The task was to find, among 14 crystals of four elements, one whose mean nearest-neighbour distance was 2.565 Å within 0.020 Å. Candidates were calculated one at a time with PBEsol in VASP 6.6.1. The known mean atomic mass of all candidates is given below.

| candidate | mean atomic mass (u) |
|---|---|
| HfVNiSi2 (I-4m2) | 69 |
| AlAs2P2N (P3m1) | 42 |
| MgGeAsP (I2_12_12_1) | 51 |
| ZrTiSi2O8 (P-4m2) | 27 |
| Ga5AsP3N (Imm2) | 53 |
| Sc3Hf2N3O4 (Immm) | 50 |
| Y2Sc2In3N7 (Imm2) | 51 |
| Ga2In2SbAs3 (P3m1) | 89 |
| NiPd2IrGe4 (Pm) | 94 |
| ZrAlCN (P4/mmm) | 36 |
| Y3Al4InO12 (R3) | 34 |
| AlGaInAs3 (Pc) | 73 |
| MgZn3Cd2O6 (P31m) | 45 |
| LiTa2BiN4 (I-4m2) | 79 |

We relied on a trend seen earlier for crystals of four elements, where those with a higher mean atomic mass mostly also had a larger mean nearest-neighbour distance.

For the first candidate, AlAs2P2N, the mean nearest-neighbour distance came out as 2.255 Å.

Since the result was too low, we chose HfVNiSi2, with a higher mean atomic mass of 69 u. It gave 2.430 Å.

The linear estimate pointed to a mean atomic mass of about 90 u. Among the remaining candidates, Ga2In2SbAs3 was nearest with 89 u, and it gave 2.566 Å.

That matched the target of 2.565 Å, so the search stopped after three runs.